**Progress report: biaxial strain in the (0001) plane and the band gap of AlGa4As3P2 (R3m)**

The question for AlGa4As3P2 (R3m) is at which biaxial strain in the (0001) plane its band gap reaches 0.981 eV, within 0.008 eV. I am answering it with PBEsol calculations in CP2K 2026.2. All structures were relaxed beforehand with LDA, and I kept them fixed for the calculations reported here. For this question I am limited to the settings -1, -0.5, 0, +0.5 and +1 %, and I cannot place runs between them.

My first calculation was at 0 %. The result is 0.918 eV. The value is too low so far. With only one point the direction is unknown, so next I calculated at +0.5 % and got 0.870 eV.

Fitting a line to the last two runs puts the target at about −0.66 %, so I went to −0.5 % as the nearest setting. It gives 0.956 eV. From a straight line through the two most recent points, the target should be near −0.79 %. Running at −1 %, the closest available setting, gives 0.984 eV. This result lies within the tolerance, and I ended the search at this point.